# Searching crystals of space group R3c for one with a wanted minimum direct gap

Finding which of the 14 crystals of space group R3c has a minimum direct gap of 6.30 eV, within 0.20 eV, meant calculating the candidates one after the other, which I did with G0W0@PBE in VASP. For the structures, I took the ones previously relaxed with PBEsol.

Below is a table of the candidates with their mean atomic mass, known in advance.

| candidate | mean atomic mass (u) |
|---|---|
| GaInO3 | 46.5 |
| ScInO3 | 41.6 |
| LiNbO3 | 29.6 |
| TiZnO3 | 32.2 |
| MgSiO3 | 20.1 |
| AlInS3 | 47.6 |
| ScBiO3 | 60.4 |
| MgPbO3 | 55.9 |
| ScGaO3 | 32.5 |
| ZnGeO3 | 37.2 |
| MgSnO3 | 38.2 |
| LiBiO3 | 52.8 |
| AlGaO3 | 28.9 |
| CdTiO3 | 41.7 |

Earlier results for crystals of space group R3c show that those with a higher mean atomic mass mostly have a smaller minimum direct gap, and I used this to guide the choice. To begin with I took MgPbO3, which gave 1.84 eV. To bring the value up, the next candidate needed a lower mean atomic mass, so I took AlGaO3 (28.9 u), which gave 6.24 eV. This is therefore the crystal the search was meant to find, reached after two runs.